For ZrTiN2O (Cm), which pressure gives a mean nearest-neighbour distance of 2.022 Å within 0.002 Å? Calculations with CHGNet 0.3.0 in the chgnet package decide. Given: calculations can be carried out at 0, 5, 10 and 20 GPa and at no intermediate or further setting.

First result, at 0 GPa, is 2.050 Å. It is known that pressure usually brings the atoms closer together. With the value too high, the search moves to 5 GPa, which gives 2.036 Å. Estimate (straight line, last two runs): 10.0 GPa. Available setting closest to it: 10 GPa, with 2.022 Å. This is close enough to the target, and the search ends here after three runs.

Each run described above appears below, listed in the order it was made.

```
pressure (GPa),mean nearest-neighbour distance (Å)
0,2.050
5,2.036
10,2.022
```